A screen of films that contain iron for a target net spin moment per atom

Our target is a net spin moment per atom of 1.94 μB, within 0.06 μB, among 11 films that contain iron. Candidates are calculated one at a time with r2SCAN in the unnamed plane-wave code. We used structures that had previously been relaxed with PBEsol. The following table collects the density of states near the Fermi level for each candidate, as obtained in earlier calculations.

| candidate | crystal structure | film | DOS within 0.2 eV of the Fermi level (states/eV per atom) |
|---|---|---|---|
| FeCo2Pt(110) | Pmmm | 6.3 Å | 0.93 |
| Mn3Fe3Sn2(0001) | – | 8 Å, Fe at the surface | 0.99 |
| KFe2As2(101) | I4/mmm | 7.1 Å | 0.61 |
| GaFe6Sn(0001) | – | 8 Å, Ga at the surface | 0.77 |
| Fe2CoNiB2(110) | Fmm2 | 7.1 Å | 0.55 |
| Fe3Pt(111) | Cu3Au type | 4.2 Å | 0.79 |
| FeNiB2(010) | – | 7 Å, Fe at the surface | 0.39 |
| Sr3Fe2O5(010) | Immm | 5.7 Å | 0.13 |
| FeCo3Ni3Pd2(11-20) | – | 8 Å, Fe at the surface | 0.88 |
| FeMoSi2(001) | P2_1 | 9.4 Å | 0.56 |
| Fe2Ni(100) | C2/m | 6.1 Å | 0.77 |

Among films that contain iron, a higher density of states near the Fermi level has mostly gone together with a larger net spin moment per atom in earlier results. This trend guides which candidate we try next. The search starts with FeMoSi2(001), which gives 0.63 μB. Being below the target, this calls for a candidate with a higher density of states near the Fermi level. FeCo2Pt(110), at 0.93 states/eV per atom, gives 1.79 μB. Following a straight line through the previous two results, the target lies at a density of states near the Fermi level of about 0.98 states/eV per atom. We therefore take Mn3Fe3Sn2(0001), whose density of states near the Fermi level of 0.99 states/eV per atom is closest among the rest, and obtain 1.99 μB. This is within the tolerance of the target value, so this crystal is the one we were looking for, found after three runs.